The task is to find, among 12 crystals that contain manganese, one whose elastic constant C33 is 511.6 GPa, within 7.0 GPa. Candidates are calculated one after another with MACE-MPA-0 in MACE. Earlier calculations give the following values of volume per atom for the candidates:

| candidate | structure | volume per atom (Å³) |
|---|---|---|
| Mn2NCl | P-4m2 | 15.0 |
| MnPtSn | P4_2/mmc | 20.6 |
| Mn2Co3Ni3 | P-4m2 | 11.4 |
| MnZnAl9Mo | P-6m2 | 16.0 |
| Sc3Mn3Sn2 | P-6m2 | 19.4 |
| TaMnB4 | R3m | 8.8 |
| MnFeNi5Pd | P4/mmm | 12.0 |
| Mn2Al | I4/mmm | 11.7 |
| Mn3Fe3Sn2 | P-6m2 | 14.4 |
| MnFeSi | P6_3/mmc | 11.3 |
| Mn2CoNi | P4/mmm | 12.3 |
| Mn3MoGe4 | R3 | 14.2 |

For crystals that contain manganese, earlier results show that the elastic constant C33 is mostly lower where the volume per atom is larger. We let this guide the search. For Mn2Co3Ni3, the first crystal calculated, the elastic constant C33 is 271.3 GPa. Because the result is too low, TaMnB4 is calculated next. Its volume per atom of 8.8 Å³ is smaller, and it yields 514.0 GPa. At 514.0 GPa, the result for TaMnB4 meets the target of 511.6 GPa. In total we needed two runs.